Goal: a pressure of 2.2 GPa ± 0.2 GPa for NaBr (rock salt), by varying the biaxial strain in the plane normal to [001]. Calculations: r2SCAN, the unnamed code. The search is restricted to the settings -4.38, +0.61, +2.76 and +4.73 %.

The run at +4.73 % comes out at -1.2 GPa. The value is too low. Since stretching a crystal lowers the pressure in it, the next setting is +0.61 %, which gives -0.2 GPa. Going on in the same direction, the run at -4.38 % gives 2.1 GPa. This is within the tolerance of the target, so the search ends.